The task is to determine at which biaxial strain in the (110) plane the band gap of MgO (rock salt) comes to 8.1 eV within 0.1 eV. Each run is a GLLB-SC calculation in GPAW. Before these calculations, the structures were relaxed with r2SCAN, a different method. The setting cannot be varied freely here, because results can be obtained at 0, +1.2, +2.4 and +3.6 % and at no other values.

Starting at 0 %, we find 8.4 eV. With the first setting taken from one end of the range, the value it gives is too high, and so the search can only continue in one direction. Moving on to +2.4 %, we obtain 7.8 eV. If the last two results are joined by a straight line, the target falls at about +1.2 %. We calculate at +1.2 %, the available setting nearest to it, and get 8.1 eV. This falls within the tolerance, and with it the search ends after three runs in all.